### Finding the biaxial strain in the (010) plane that gives Si2GeSn3N8 (Pm) a chosen in-plane stress

The goal is to find the biaxial strain in the (010) plane that gives Si2GeSn3N8 (Pm) an in-plane stress of -4.6 GPa, within 0.5 GPa. Calculations with PBEsol in VASP are used for this. We were limited to runs at -1.5, -0.75, +0.75 and +1.5 %.

A first run is made at -0.75 %. It gives -2.3 GPa. So far the result is too high. Since more stretching needs more tensile stress, the next setting should be -1.5 %. The run with -1.5 % gives -4.6 GPa. The result matches -4.6 GPa within the tolerance. So the search stops after two runs.